To identify, among 10 crystals that contain phosphorus, a crystal with a maximum zone-centre phonon frequency without LO shift of 921.9 cm⁻¹ to within 20.0 cm⁻¹, SCAN calculations in VASP are carried out for one candidate after another. Earlier calculations give the volume per atom of each candidate, as listed in the table below.

| candidate | volume per atom (Å³) |
|---|---|
| MgBe2P2 (P-3m1) | 14.2 |
| BP (wurtzite) | 11.6 |
| InP (zinc blende) | 25.5 |
| Al2GaAsP2 (I-4m2) | 21.1 |
| Al2InAsP2 (I-4m2) | 22.8 |
| Ga2SbP (P-4m2) | 24.3 |
| In2SbP (P-4m2) | 29.9 |
| Al4As3P (P-43m) | 22.2 |
| GaP (zinc blende) | 20.3 |
| InBPN (P3m1) | 13.8 |

The choice is guided by earlier results for crystals that contain phosphorus, in which the maximum zone-centre phonon frequency without LO shift is mostly lower where the volume per atom is larger. The calculation for In2SbP, the first candidate, yields 278.9 cm⁻¹. This is too low, so a crystal with a smaller volume per atom is taken next: InBPN, whose volume per atom is 13.8 Å³. It gives 910.7 cm⁻¹. This is the crystal that was looked for, and no further candidates need be examined.